Which of the crystals that contain indium has the effective electron mass we need

We are looking among 13 crystals that contain indium for one with an effective electron mass of 0.179 mₑ, to within 0.009 mₑ. Each candidate is calculated separately with r2SCAN+D4 in the unnamed plane-wave code. From earlier calculations we already know the band gap of every candidate. Here they are:

| candidate | band gap (eV) |
|---|---|
| In2SeS (P-3m1) | 1.1 |
| Ga3InSe2S2 (P3m1) | 1.5 |
| LiMg2InS4 (I-42m) | 3.3 |
| MgZnIn4O8 (F-43m) | 2.3 |
| AlIn3O6 (Cm) | 1.8 |
| AlGaIn2O6 (Cm) | 2.5 |
| Ga3InSe4 (P2_1/m) | 1.2 |
| Zn2AlGa2InO8 (C2/m) | 3.0 |
| ZnIn2O4 (spinel) | 2.0 |
| In2AsP (I-42d) | 0.6 |
| GaIn3Cd2O8 (R-3m) | 1.6 |
| InCuCl4 (P2/m) | 0.9 |
| In2TeSe (R3m) | 0.6 |

Earlier results for crystals that contain indium show that those with a larger band gap mostly have a larger effective electron mass. We use this to guide the choice among the candidates.

For Zn2AlGa2InO8, the first candidate, the effective electron mass is 0.275 mₑ. Above target, so we go to MgZnIn4O8, whose band gap is smaller at 2.3 eV. Result: 0.240 mₑ. The linear estimate says a band gap of about 1.1 eV. We pick In2SeS, whose band gap of 1.1 eV is the closest available, and obtain 0.150 mₑ. Fitting a straight line to the last two results gives an estimated band gap of 1.5 eV. Ga3InSe2S2, at 1.5 eV, is the best match left. It yields 0.175 mₑ. The result lies within the tolerance, so this crystal is the one we wanted.